BiFeO3 (R3c): the pressure required for a given band gap

Calculations with PBE in Quantum ESPRESSO were used to find the pressure at which BiFeO3 (R3c) has a band gap of 1.07 eV, within 0.01 eV. No runs can be made at settings other than 0, 1.5, 3, 4.5 and 6 GPa.

At 0 GPa, the first run gave 1.15 eV.

Since the first run already used an extreme setting and its value came out too high, the search could only continue in one direction. The next run was made at 3 GPa, which gave 1.07 eV.

With this result the target of 1.07 eV is reached within the tolerance, and the search was ended after two runs.